For Ga2Se3 (Cc), the task is to find the strain along [010] under uniaxial stress at which the volume per atom equals 26.095 Å³ to within 0.010 Å³. The runs below are SevenNet-0 calculations done in SevenNet. You may choose only among -0.5, 0, +0.5 and +1 %, since no other settings can be run.

The search begins with a run at -0.5 %, which gives 25.945 Å³.

At this point the value is too low. It is known that stretching a crystal usually gives it more volume, so the search moves to +0.5 %. The result there is 26.100 Å³.

This is within the tolerance, so the search ends after two runs.

Between the runs, an interpolation gives about +0.468 % as the point where the value equals 26.095 Å³ exactly.